Question: at which pressure does the volume per atom of Cs6ZnCoCl10 (I-42m) reach 30.574 Å³, within 0.300 Å³? Calculations with PBEsol in GPAW are used to answer it. The settings at which a run can be performed are 0, 1.5, 3 and 4.5 GPa, and no intermediate values are available.

Run 1 is made at 0 GPa. Result: 33.124 Å³. The current value is too high. Since pressure lowers the volume per atom, the next run moves to 3 GPa, which gives 28.624 Å³. By a linear estimate through the last two points, the target lies at about 1.7 GPa. The next run uses 1.5 GPa and yields 30.366 Å³. The value is within the tolerance. The search ends.